Finding the biaxial strain in the (001) plane for a target in-plane stress in BaS (rock salt)

For BaS (rock salt), the in-plane stress depends on the biaxial strain in the (001) plane. This search finds the biaxial strain in the (001) plane that gives an in-plane stress of 0.602 GPa, within 0.100 GPa. The calculations are done with PBEsol in Quantum ESPRESSO. Only the settings -1, -0.5, +0.5 and +1 % are available for runs.

The search starts at -1 %. The result is -1.247 GPa. The current value is too low. It is known that more stretching needs more tensile stress. The search therefore moves to -0.5 %, which gives -0.601 GPa. Fitting a straight line to the last two runs gives an estimate of +0.43 %. The run is made at +0.5 %, the nearest available setting. The result is 0.561 GPa. This value lies within the tolerance. The search is complete after three runs.

Each run of the workflow has one row in the table below. The rows keep the order of the runs.

\begin{tabular}{lr}
\hline
strain (\%) & in-plane stress (GPa) \\
\hline
-1 & -1.247 \\
-0.5 & -0.601 \\
0.5 & 0.561 \\
\hline
\end{tabular}